**Finding the pressure that gives KNaTa2O6 (Amm2) the density I want**

The aim is to locate the pressure for which the density of KNaTa2O6 (Amm2) comes to 7.057 g/cm³ within 0.020 g/cm³, using PET-OMat-S in UPET 0.3.1. The choice is restricted to 0, 2.5, 5, 7.5 and 10 GPa, since those are the only settings at which runs can be made.

At 0 GPa, the first result is 6.728 g/cm³. At this point the result is too low. We know that pressure raises the density, so the search moves to 5 GPa, and that run gives 6.903 g/cm³. From a straight line through the last two runs, the target should be met at around 9.4 GPa. The closest setting is 10 GPa, and it gives 7.060 g/cm³. The result is within the tolerance, which ends the search after three runs.